At which shear strain between [110] and [001] does the mean nearest-neighbour distance of Ga2AsP (P-4m2) reach 2.4582 Å, within 0.0006 Å? Calculations with GFN1-xTB in tblite 0.8.0 answer this. Only the settings 0, +0.75, +1.5 and +2.25 % are available for calculation.

Starting at 0 %, we get 2.4621 Å. No setting lies past the first one, and that first run gives a value that is too high. The search therefore turns to the remaining side and tries +0.75 %, which produces 2.4593 Å. Still short of the target, we push on to +1.5 %, which returns 2.4564 Å. The target of 2.4582 Å falls in the gap between neighbouring settings +0.75 % and +1.5 %, and both results miss it by more than the tolerance. The search therefore settles on the nearer one, +0.75 %, with 2.4593 Å, and notes that a straight line between the two results meets the target at about +1.03 %.